# Screening of crystals of three elements for a target elastic constant C11

Calculations with MACE-MPA-0 in MACE are made, candidate by candidate, to find which of 10 crystals of three elements reaches an elastic constant C11 of 133 GPa within 10 GPa.

Values of mean nearest-neighbour distance from earlier calculations are available for all candidates. They are given below.

\begin{tabular}{lr}
\hline
candidate & mean nearest-neighbour distance (Å) \\
\hline
Nb2SeS (P-6m2) & 2.552 \\
ZnCdSe2 (I-42d) & 2.546 \\
GdSeS (P4/nmm) & 2.837 \\
MnCdO2 (R-3m) & 2.299 \\
Cu2AgIr (P4/mmm) & 2.640 \\
In2Ni3Cu3 (R-3m) & 2.581 \\
Li2LaAl (Heusler) & 3.012 \\
Nb2CrN3 (I4/mmm) & 2.110 \\
InCuAg (P3m1) & 2.737 \\
TiAl3O6 (R3) & 1.885 \\
\hline
\end{tabular}

For crystals of three elements, earlier results indicate that the elastic constant C11 is mostly lower where the mean nearest-neighbour distance is larger. Candidates are chosen accordingly. A value of 258 GPa is calculated for the first candidate, Nb2SeS. A larger mean nearest-neighbour distance is sought because the last value is too high. The candidate Li2LaAl (3.012 Å) is taken and gives 96 GPa. A straight-line estimate through the last two results gives a mean nearest-neighbour distance of about 2.907 Å. The nearest remaining candidate, GdSeS at 2.837 Å, yields 136 GPa. This crystal is therefore the one sought, and the search ends after three runs.